## Search among crystals of space group I4_1/a that contain oxygen for a target density

From 13 crystals of space group I4_1/a that contain oxygen, a crystal with a density of 4.002 g/cm³, within 0.100 g/cm³, is to be found. Candidates are calculated singly with r2SCAN in VASP 6.6.1. The mean atomic mass, already known for each candidate, is listed below.

| candidate | mean atomic mass (u) |
|---|---|
| ZnAg2O4 | 49.3 |
| CaNi2O4 | 31.6 |
| WPbO4 | 75.8 |
| SrWO4 | 55.9 |
| BiAsO4 | 58.0 |
| GeSnO4 | 42.6 |
| CaSeO4 | 30.5 |
| MoPbO4 | 61.2 |
| HfSiO4 | 45.1 |
| HfTiO4 | 48.4 |
| LiIO4 | 33.0 |
| KIO4 | 38.3 |
| NaIO4 | 35.6 |

Earlier results for crystals of space group I4_1/a that contain oxygen show that those with a higher mean atomic mass mostly have a higher density. This is used to guide the choice of candidates. First, GeSnO4 is calculated. Its density is 6.801 g/cm³. This is too high, so a crystal with a lower mean atomic mass is taken next: CaSeO4, with 30.5 u. It gives 4.068 g/cm³. A value of 4.068 g/cm³ is obtained for CaSeO4, meeting the target of 4.002 g/cm³. Two runs were needed in total.